### Finding the thickness of a film with (110) faces that gives SrCaSbI (P4/mmm) a chosen minimum direct gap

We want to find the thickness of a film with (110) faces at which SrCaSbI (P4/mmm) has a minimum direct gap of 0.408 eV, within 0.030 eV. To find it, we use calculations with PBEsol, carried out in the unnamed code. Calculations are available only at the following settings: 6.6, 9.9, 13.2 and 16.5 Å.

Our starting point is 16.5 Å, which gives 0.206 eV. Since the first run already sat at one end of the range of settings and its value was too low, the remaining candidates all lie on one side of it. Of these, 13.2 Å comes next, and it gives 0.318 eV. The direction was right, but the step was too small. A run further on, at 9.9 Å, gives 0.409 eV. That is close enough to 0.408 eV, and the search stops after three runs.